The question is at which pressure the density of Ti2Fe4SnC (P4/mmm) reaches 8.353 g/cm³, within 0.020 g/cm³. Calculations with revTPSS in VASP 6.6.1 are used to answer it. No settings other than 0, 4, 8 and 12 GPa can be run.

At 0 GPa, the first calculation gives 8.096 g/cm³. Because pressure raises the density, the search can respond to a value that is too low in a definite way. It continues with 4 GPa. That run gives 8.232 g/cm³. A linear estimate based on the two most recent runs gives about 7.6 GPa. The nearest setting available is 8 GPa, and the result there is 8.361 g/cm³. This meets the target of 8.353 g/cm³ within the tolerance. Three runs were needed in total.

Table 1 gathers the runs described in this section. Each row corresponds to one run, in the order performed.

```
pressure (GPa)  density (g/cm³)
0                         8.096
4                         8.232
8                         8.361
```